Calculations with PBE+D3(BJ) in the unnamed plane-wave code were made for one candidate after another, to find among 15 crystals that contain bismuth one with a minimum direct gap of 0.25 eV within 0.03 eV.

Before the search, the formation energy of each candidate was known from earlier calculations. The values were these.

```
candidate           formation energy (eV/atom)
Bi3SbTe6 (R-3m)                         −0.205
Bi4SeS5 (Pm)                            −0.473
Bi3AsTe3Se3 (R3m)                       −0.253
BiSbS3 (C2/m)                           −0.416
LaBiSe2O (P4/nmm)                       −1.764
LaBiTe2O (P4/nmm)                       −1.564
Bi3SbTe3Se3 (R3m)                       −0.288
Bi2Te3 (R-3m)                           −0.232
Bi3SbTe5Se (Cm)                         −0.221
LuBiS2O (P4/nmm)                        −1.776
Bi4Se3O3 (C2)                           −0.679
Bi2TeSe2 (R-3m)                         −0.315
BiSbSe3 (Cm)                            −0.285
BiSbTe2Se (P2_1/m)                      −0.219
InBi2SbTe4S2 (Pm)                       −0.308
```

In earlier results for crystals that contain bismuth, those with a higher formation energy had mostly shown a smaller minimum direct gap. The candidates were selected on this basis.

The first candidate, InBi2SbTe4S2, gave a minimum direct gap of 0.55 eV. Since the value was above the target, the search moved to a higher formation energy with Bi3SbTe6, at −0.205 eV/atom, which gave 0.16 eV. A linear estimate from the last two results placed the target near a formation energy of −0.229 eV/atom. The closest remaining candidate was Bi2Te3, at −0.232 eV/atom, which gave 0.26 eV. With this result, the crystal that had been sought was found after three runs.